Which number of layers gives HfS2 (CdI2 type) a band gap of 1.277 eV, within 0.010 eV? To find out, we ran rev-vdW-DF2 calculations in CP2K at several settings. The crystal structures used here had been relaxed beforehand with PBE+D3(BJ). The available settings for this search are 1, 2, 3 and 5 layers, so the answer has to be taken from these alone.

The initial setting is 3 layers, and it gives 1.150 eV. The first value is too low. A run at 5 layers is needed to establish the direction, and it gives 1.050 eV. The direction was wrong. Turning to the other side, a run at 1 layer gives 1.278 eV. This is within the tolerance of the target, so the search ends here.